We look for the share of In replaced by Ga that brings the formation energy of LaInPt (P-62m) to −0.9980 eV/atom, allowing a deviation of 0.0020 eV/atom. The runs are PBEsol calculations carried out in VASP. Here the available settings are 0, 33.3, 66.7 and 100 %, and results exist for no others.

We begin at 0 % and obtain −0.9790 eV/atom.

We started at one end of the available settings, and the value there is too high. Only the settings on the opposite side can help, so the next run uses 33.3 % and yields −0.9929 eV/atom.

Since the last step helped without reaching the target, we continue in the same direction to 66.7 %. The result is −1.0052 eV/atom.

Although −0.9980 eV/atom falls between the results for the neighbouring settings 33.3 % and 66.7 %, neither of them comes within the tolerance, so the search ends without a match. Of the two, 33.3 % comes closest with −0.9929 eV/atom, and interpolating linearly between them puts the target near 47 %.